Pressure required for a given volume per atom of TiNb3N4 (R-3m)

This search looks for the pressure that gives TiNb3N4 (R-3m) a volume per atom of 10.454 Å³, allowing 0.010 Å³. All runs are done in UPET with PET-OMat-S. For this search, runs are limited to 0, 1.5, 3 and 6 GPa.

A first calculation at 3 GPa gives 10.567 Å³. With the result too high, the search turns to the side indicated by physics: pressure lowers the volume per atom. Accordingly, 6 GPa is run next and returns 10.459 Å³. That lies within the tolerance, so no further run is needed. Total: two runs.